**Finding the biaxial strain in the (0001) plane that gives Ga3InB4O12 (R32) a target minimum direct gap**

For Ga3InB4O12 (R32) we ask which biaxial strain in the (0001) plane gives a minimum direct gap of 2.62 eV within 0.01 eV. The answer comes from a series of LDA calculations carried out in CP2K. Before these calculations, the structures had been relaxed with PBE, which is not the method used for the values here. Keep in mind that runs are possible only at -2.4, -1.6, -0.8 and 0 %.

Our first calculation is at 0 %. It gives 2.38 eV. With the first run at one end of the range giving too low a value, the search can only continue toward the other end. The next step is -1.6 %, which yields 2.55 eV. A linear estimate from the last two runs puts the target near -2.26 %. We run at -2.4 %, the closest available setting, and get 2.62 eV. Since this lies within the tolerance, we stop here.